Calculations with rev-vdW-DF2, performed in VASP, are used to locate the pressure at which GeSnPbC (P3m1) has a lattice parameter a of 3.548 Å, within 0.004 Å. Within this study, a crystal can be computed at 0, 1, 2 and 4 GPa only.

The search begins at 0 GPa, where the result is 3.633 Å. It is well established that pressure usually shortens the lattice parameters. As the current result was too high, the setting 2 GPa was the sensible next choice, and it returned 3.588 Å.

The two latest results, joined by a straight line, suggest about 3.8 GPa. At 4 GPa, the closest available value, the calculation gives 3.549 Å. This meets the target within the tolerance, and three runs were needed in all.